The question was which of 13 crystals that contain indium has a band gap of 0.53 eV, within 0.10 eV. The band gap had to be calculated with PW91 in SIESTA for one candidate at a time. The calculations used crystal structures that had previously been relaxed with PBE.

The table below lists the mean atomic mass of each candidate, which was known beforehand:

```
candidate,structure,mean atomic mass (u)
Sc3Al2Ga2InO12,R3,31.8
Mn2In8CuAu,P422,107.4
Al3GaInN5,R3m,33.6
In3Pd5,Pbam,109.6
GaIn3P4,Cm,67.3
LuInO3,I4/mcm,67.6
AlInCdO4,R3m,45.5
GaInBi2,P4_2/nmc,150.6
GaInTeSe,P4_2/mcm,97.8
MnInNi2,Heusler,71.8
ScAlGaInO6,R3,35.2
GaInO3,R32,46.5
Zn3AlInPt3,Amm2,115.4
```

In earlier results for crystals that contain indium, the mean atomic masses and band gaps mostly move in opposite directions, a higher mean atomic mass going with a smaller band gap. I used this when choosing among the candidates. I began with GaInO3, whose band gap came out as 1.31 eV. To bring the value down, the next crystal needed a higher mean atomic mass. I took MnInNi2, with 71.8 u, and the result was 0.00 eV. The last two results, taken on a straight line, point to a mean atomic mass of about 61.6 u. With 67.3 u, GaIn3P4 comes nearest of the remaining candidates, and its result was 0.59 eV. This is the crystal I was looking for, so the search ends here.